Matching a wanted band gap within a set of crystals that contain aluminium

Which of 11 crystals that contain aluminium has a band gap of 1.86 eV, within 0.06 eV? We calculate the band gap one candidate at a time with HSE03 in VASP. These calculations start from structures that had already been relaxed with PBEsol.

Below, each candidate appears with its mean atomic mass, which is already known.

\begin{tabular}{lr}
\hline
candidate & mean atomic mass (u) \\
\hline
AlGa2In3As6 (P-4m2) & 80 \\
AlIn2N3 (P-3m1) & 50 \\
Al2SbP (R3m) & 52 \\
AlGaAsP (Pmm2) & 51 \\
Sc9AlIn2N12 (C2/m) & 35 \\
Al3GaIn2P6 (P31m) & 47 \\
Al2SbAs (R3m) & 63 \\
ScAl2InN4 (P2/m) & 34 \\
LiAlS2 (P3m1) & 25 \\
Al2Ga5As6P (R3m) & 63 \\
AlIn3P4 (I2\_12\_12\_1) & 62 \\
\hline
\end{tabular}

The choice is guided by earlier results for crystals that contain aluminium, where a higher mean atomic mass mostly went along with a smaller band gap.

The calculation for Al2SbAs, our first candidate, gives a band gap of 1.02 eV.

The result is below the target, which points to a crystal with a lower mean atomic mass. For Al3GaIn2P6, with a mean atomic mass of 47 u, the value obtained is 2.09 eV.

The linear estimate from the last two results points to a mean atomic mass near 50 u. The nearest remaining crystal is AlIn2N3 (50 u), which gives 2.05 eV.

The value is above the target. A higher mean atomic mass is therefore sought, and Al2SbP (52 u) is calculated next, giving 0.93 eV.

Because the result is too low, AlGaAsP is calculated next. Its mean atomic mass of 51 u is lower, and it yields 1.88 eV.

This is the crystal we were looking for, so the search ends here.